The biaxial strain in the (110) plane at which NaLaTi2O6 (P4/mmm) reaches a target density

Which biaxial strain in the (110) plane gives NaLaTi2O6 (P4/mmm) a density of 4.92 g/cm³, within 0.01 g/cm³? We address this with PBE calculations in GPAW 26.7.0. Calculations are available only at -1, 0, +1 and +2 %.

At +2 %, the first calculation yields 4.79 g/cm³. The result to date is too low. The next step follows from the fact that stretching a crystal usually lowers its density. Setting +1 % gives 4.85 g/cm³. A linear estimate places the target near -0.2 %. The closest available setting is 0 %. The run gives 4.91 g/cm³. This is within the tolerance, so no further run is needed.